## Finding the share of La replaced by Y that gives La (fcc) a chosen density

For La (fcc), the density should reach 5.51 g/cm³, within 0.10 g/cm³. The task is to find the share of La replaced by Y at which this happens. Each run is a PET-OMAD-S calculation in UPET 0.3.1. Runs are possible only at the following settings: 0, 25, 50, 75 and 100 %.

The first run, at 0 %, gives 6.83 g/cm³.

A value above the target at the end of the range leaves only one direction open. The run with 50 % comes next and gives 5.81 g/cm³.

I drew a straight line through the last two results. It meets the target at about 65 %. The nearest setting is 75 %, which gives 5.28 g/cm³.

Between 50 % and 75 % there is no further setting. The target of 5.51 g/cm³ lies between their two results. Still, both are outside the tolerance. Of the two, 75 % comes closest with 5.28 g/cm³. A linear estimate gives about 64 % for the target.